Here is how I searched 14 crystals that contain lutetium for a band gap of 5.877 eV, to within 0.200 eV. Each candidate was calculated separately with SCAN in VASP.

Here is the volume per atom for each candidate, taken from earlier calculations:

| candidate | structure | volume per atom (Å³) |
|---|---|---|
| LaLuO3 | P3m1 | 14.30 |
| LuPd3 | Cu3Au type | 16.32 |
| LuYAl2O6 | R32 | 9.86 |
| LuTaO4 | P2_1 | 11.52 |
| LuYO3 | P2/m | 13.04 |
| LuScAl2S6 | P2_1/c | 19.90 |
| LuTa2AlO8 | P2 | 11.22 |
| KLuZr2O6 | Pmm2 | 14.55 |
| LuIr2Si2 | I4/mmm | 15.56 |
| LuYO3 | R-3c | 13.90 |
| LuGaO3 | R3m | 12.58 |
| LuIr3B2 | P6/mmm | 12.72 |
| Lu3InC | Pm-3m | 21.22 |
| CsLuCdSe3 | Cmcm | 30.94 |

Earlier results for crystals that contain lutetium show that those with a larger volume per atom mostly have a smaller band gap, so I used that to guide my choice.

First up was LaLuO3, at 4.634 eV. Too low. Next I took LuTaO4, whose volume per atom is smaller (11.52 Å³), and got 3.650 eV. This didn't follow the rule: LuTaO4 took me further from the target. Evidently volume per atom doesn't decide everything, so I continued. As the last result was too low, the search moved to a smaller volume per atom and took LuYAl2O6 (9.86 Å³), giving 5.981 eV. That makes this the crystal I was after, matching 5.877 eV closely enough.